**Finding a crystal with a given transverse speed of sound among crystals of space group I-4**

Which of 11 crystals of space group I-4 has a transverse speed of sound of 2.662 km/s, within 0.070 km/s? We calculated the transverse speed of sound one candidate at a time with PET-MAD-S 1.6 in UPET.

From earlier calculations, the candidates have the following values of volume per atom.

| candidate | volume per atom (Å³) |
|---|---|
| MgCdSi2As4 | 23.7 |
| YAl2InN4 | 13.3 |
| LiZnPTe4 | 31.5 |
| Cu2HgSnSe4 | 24.7 |
| AlGa4Bi5 | 32.2 |
| InCuSn2P4 | 23.4 |
| HfTiV4H8 | 7.7 |
| CdAg2SiSe4 | 25.7 |
| Al4GaAs5 | 22.9 |
| MgTiCu2Te4 | 28.7 |
| MgCu2SnTe4 | 30.0 |

In earlier results for crystals of space group I-4, the transverse speed of sound was mostly lower where the volume per atom was larger. The search uses this as a guide.

1. For Cu2HgSnSe4, the first candidate, the transverse speed of sound is 1.742 km/s.
2. As this falls short of the target, we moved to Al4GaAs5, a crystal with a smaller volume per atom (22.9 Å³), which gives 3.159 km/s.
3. The last two results, taken on a straight line, call for a volume per atom near 23.5 Å³, and the best match remaining, InCuSn2P4 with 23.4 Å³, gives 2.623 km/s.

That is close enough to the target, 2.662 km/s, and the search ends with this crystal after three runs.